The task is to find the thickness of a film with (001) faces at which MgZnO2 (I4_1/amd) has a minimum direct gap of 5.146 eV, within 0.010 eV. The calculations are carried out with PBE0@PBE in GPAW. Before these calculations, all structures were relaxed using PBEsol. Calculations can only be run at the following settings: 4.3, 6.4, 8.5 and 10.6 Å.

At 8.5 Å, the first calculation gives 5.107 eV.

Since the value is too low and one run cannot indicate the direction, we try 4.3 Å next. This gives 4.956 eV.

The value moved away from the target. Trying 10.6 Å, on the other side, gives 5.150 eV.

The target of 5.146 eV is met within the tolerance, and the search ends here.